The question is at which biaxial strain in the (0001) plane the mean nearest-neighbour distance of MoTeS (R3m) reaches 2.514 Å, within 0.001 Å. We answer it with PET-MAD-S 1.6+D3(BJ) calculations in UPET. Any run has to use one of -2.4, -1.6, -0.8 and 0 %. Settings in between are not available.

At -2.4 % the result is 2.502 Å. The value so far is too low. Since stretching a crystal usually moves its atoms apart, the next setting to try is -1.6 %, and it gives 2.508 Å. A straight line through the last two runs reaches the target at about -0.80 %. The nearest available setting is -0.8 %, and it gives 2.513 Å. That is inside the tolerance. No further runs are needed.